**Adjusting biaxial strain in the (0001) plane to reach a set effective hole mass for WS2 (P6_3/mmc)**

The aim is to find the biaxial strain in the (0001) plane at which the effective hole mass of WS2 (P6_3/mmc) comes to 0.567 mₑ, within 0.008 mₑ, using r2SCAN+rVV10 calculations in the unnamed plane-wave code. Calculations can be carried out only at the following settings: -1.5, 0, +1.5 and +3 %.

The first run, at −1.5 %, gives 0.720 mₑ. With the first run at the end of the available range and its result too high, all remaining candidates lie on one side. 0 % is tried next and gives 0.656 mₑ. From a linear estimate through the last two runs, the target lies near +2.1 %. The run at +1.5 %, the closest available, gives 0.606 mₑ. Next, a linear estimate through the last two runs gives about +2.7 %, so the run is made at +3 %, the nearest available. It gives 0.568 mₑ. This meets the target of 0.567 mₑ within the tolerance, and no further runs are needed after four runs.

Listed in the following table are all runs, in the order they were made.

```
strain (%),hole mass (mₑ)
-1.5,0.720
0,0.656
1.5,0.606
3,0.568
```